The question is which of 8 crystals of space group P-4m2 reaches a maximum atomic spin moment of 3.70 μB, to within 0.04 μB. Each candidate is calculated in turn using LDA (VWN) in FLEUR MaX-R8.1. All structures used here had first been relaxed with PBEsol. Earlier calculations provide the density of states near the Fermi level of each candidate, as listed below.

\begin{tabular}{lr}
\hline
candidate & DOS within 0.2 eV of the Fermi level (states/eV per atom) \\
\hline
MnCo2Ni4Pd & 1.481 \\
Mn2Au3Rh3 & 1.037 \\
FeCo2Ni4Pt & 1.111 \\
Fe2Ni3Pt3 & 0.964 \\
MnFeCo2Ni4 & 1.120 \\
Mn2Au3Ir3 & 0.868 \\
FeCo2Ni4Pd & 1.137 \\
Mn2Co3Au3 & 0.877 \\
\hline
\end{tabular}

The choice was guided by earlier results for crystals of space group P-4m2, among which those with a higher density of states near the Fermi level mostly have a smaller maximum atomic spin moment. Starting with MnFeCo2Ni4, the calculated maximum atomic spin moment is 2.64 μB. Because this is too low, we move to a lower density of states near the Fermi level and calculate Mn2Co3Au3, whose density of states near the Fermi level is 0.877 states/eV per atom. This gives 3.58 μB. The value lies below the target. The next candidate, Mn2Au3Ir3, has a lower density of states near the Fermi level of 0.868 states/eV per atom and gives 3.67 μB. The calculation for Mn2Au3Ir3 gives 3.67 μB, which meets the target of 3.70 μB. In total, three runs were needed.